We look for a crystal with a density of 3.1 g/cm³, give or take 0.2 g/cm³, among 12 crystals that contain chlorine. The calculations use PBEsol in VASP and are done for one candidate at a time. The following table gives the known mean atomic mass of each candidate.

| candidate | structure | mean atomic mass (u) |
|---|---|---|
| Na4BrCl3 | P4/mmm | 34.8 |
| Cs4Sn3PbCl12 | Im-3m | 76.0 |
| ZrPCl | P-4m2 | 52.5 |
| Cu2ICl | P3m1 | 72.4 |
| PbSbClO2 | Cmcm | 79.3 |
| Cs2Pb2I3Br2Cl | Fmmm | 125.6 |
| Cs2AgPCl6 | Fm-3m | 61.7 |
| SrH2CClO3 | C2/m | 23.1 |
| Cr2NClF2 | Pmmm | 31.9 |
| AlGaAu6Cl12 | R-3m | 85.2 |
| Ni2NCl | P-4m2 | 41.7 |
| HfCl2 | fluorite | 83.1 |

Earlier calculations on crystals that contain chlorine show that the density mostly increases with the mean atomic mass. This rule, which we apply only to crystals that contain chlorine, guides the choice.

1. Starting with PbSbClO2, we find a density of 7.2 g/cm³.
2. This is too high, so we turn to a crystal with a lower mean atomic mass: SrH2CClO3, with 23.1 u. It gives 3.0 g/cm³.

Since this crystal meets the target, the search is finished after two runs.